## Picking out one of the crystals of space group Fmm2 by its density of states near the Fermi level

Let's find which of 15 crystals of space group Fmm2 reaches a density of states near the Fermi level of 0.714 states/eV per atom, within 0.030 states/eV per atom. The density of states near the Fermi level of each candidate comes from PBE in GPAW, one at a time. So before starting, here is the volume per atom of each candidate, as found in earlier calculations.

| candidate | volume per atom (Å³) |
|---|---|
| CdRh2Ge3 | 17.04 |
| Fe2NiPtB2 | 9.99 |
| W3GePb5 | 21.78 |
| W3GeSn5 | 19.15 |
| V5W3Ge | 14.49 |
| WSiGe | 14.56 |
| Si3C | 15.73 |
| CoNi2PtB2 | 9.74 |
| FeCoNi2B2 | 8.89 |
| Fe2NiRuB2 | 9.66 |
| MnFe2NiB2 | 9.10 |
| InRh2Ge3 | 17.16 |
| MnCoNi2B2 | 8.93 |
| W3Si5Ge | 13.99 |
| ZnRh2Ge3 | 16.06 |

The choice is guided by earlier results for crystals of space group Fmm2, in which a larger volume per atom mostly came with a lower density of states near the Fermi level.

For the first run we take W3GeSn5 and get 0.296 states/eV per atom.

We're under the target, so the next candidate should have a smaller volume per atom. W3Si5Ge has 13.99 Å³, and it comes out at 0.110 states/eV per atom.

Against what the rule of thumb suggests, W3Si5Ge takes us further from the target, which shows the volume per atom isn't the whole story. We're under the target, so the next candidate should have a smaller volume per atom. FeCoNi2B2 has 8.89 Å³, and it comes out at 0.894 states/eV per atom.

Fitting a straight line through the last two results gives a volume per atom near 10.06 Å³. We pick Fe2NiPtB2, at 9.99 Å³, the nearest one left, and get 0.703 states/eV per atom.

Since the result is within the tolerance of the target value, this is the crystal we wanted.